Here we search 11 crystals of space group P4mm for a mean nearest-neighbour distance of 3.056 Å within 0.030 Å. We run SevenNet-0 calculations in SevenNet, one candidate after the other.

Here are the candidates together with their known mean atomic mass.

```
candidate     mean atomic mass (u)
ZnAl3FeNi3                   47.28
Li2Pt4BiAsO8                 75.38
TiTaCo9Mo                    71.26
SrCaTi2O6                    31.94
TiCr2MoC2                    45.31
In5CuAgSn                   108.03
Mn3Ni2Pt3                   108.43
Ba2HfTiO6                    59.70
Mn2Fe3Ni4Pd                  61.86
HfTiPb2O6                    73.68
ZrNbZn2                      78.72
```

The search is guided by a trend seen in earlier results for crystals of space group P4mm, where a higher mean atomic mass mostly goes with a larger mean nearest-neighbour distance.

We begin with ZrNbZn2, which gives 2.794 Å. That is too low, so we turn to a crystal with a higher mean atomic mass: In5CuAgSn, with 108.03 u. It gives 3.041 Å. This result agrees with 3.056 Å within the tolerance, and the search ends with this crystal after two runs.